r2SCAN calculations in GPAW are used to find the biaxial strain in the (110) plane at which Ni3Si (Cu3Au type) has a Fermi velocity of 1.562 ×10⁵ m/s, to within 0.002 ×10⁵ m/s. The available settings are -2, -1, 0, +1 and +2 %, and no runs can be made at other values.

The first run, at 0 %, gives 1.581 ×10⁵ m/s. Too high. One run does not show which way to go, so a second run is made at -1 %: 1.600 ×10⁵ m/s. A straight line through the last two runs reaches the target at about +1.0 %. Nearest available setting: +1 %, giving 1.565 ×10⁵ m/s. Not far enough yet. +2 %, further on, yields 1.561 ×10⁵ m/s. That is near enough to 1.562 ×10⁵ m/s, so the search ends after four runs.